### Biaxial strain in the (0001) plane and the volume per atom of Cu4Pt (R-3m)

This search looked for the biaxial strain in the (0001) plane that brought the volume per atom of Cu4Pt (R-3m) to 12.683 Å³, within 0.010 Å³, using r2SCAN calculations in VASP. The calculations could be set up only at the following settings: 0, +0.5, +1 and +1.5 %.

At 0 %, the first result was 12.530 Å³. The last value was too low. The next setting, +0.5 %, was taken from the side indicated by the fact that stretching a crystal usually gives it more volume, and the run gave 12.608 Å³. A linear estimate from the last two runs put the target at about +0.98 %, so the next run was at +1 %, the closest setting available. It gave 12.682 Å³. That value was close enough to 12.683 Å³, and the search stopped there, having taken three runs.